**Bi5SbTe9 (Cm): setting the volume per atom by adjusting the share of Te replaced by S**

You wanted to know what share of Te replaced by S brings the volume per atom of Bi5SbTe9 (Cm) to 33.6 Å³, give or take 0.4 Å³. I ran r2SCAN+D3(BJ) calculations in VASP to find out. Bear in mind that the only settings available for runs are 0, 11.1, 55.6, 77.8 and 100 %.

A first calculation at 0 % came out at 34.8 Å³. The first run used a setting at one end of the range, and its result was too high. That leaves only the settings on one side, so I tried 55.6 % next, which gave 30.0 Å³. Fitting a straight line to the last two runs points to about 14 %. The run at 11.1 %, as close to that as the settings allow, gave 33.8 Å³. That falls within the tolerance, so no further runs were needed.